For GaInSeS (P3m1), we search for the share of Ga replaced by Al that gives a volume per atom of 25.077 Å³ within 0.010 Å³. The calculations use PET-OMat-S+D3(BJ) in UPET. Only the settings 0, 33.3, 66.7, 83.3 and 100 % are open to calculation.

A first calculation at 0 % gives 25.236 Å³. A first result above the target at the outermost setting leaves only one direction open. The search therefore turns to 66.7 % and finds 25.121 Å³.

Drawing a straight line through the last two results, we expect the target at about 92 %. The nearest setting, 100 %, yields 24.971 Å³. A straight line through the last two runs reaches the target at about 76 %. The nearest available setting is 83.3 %, and it gives 25.082 Å³. This is close enough to the target of 25.077 Å³, which ends the search after four runs.

The runs described so far appear in the following table in the order of their completion.

| share replaced (%) | volume per atom (Å³) |
|---|---|
| 0 | 25.236 |
| 66.7 | 25.121 |
| 100 | 24.971 |
| 83.3 | 25.082 |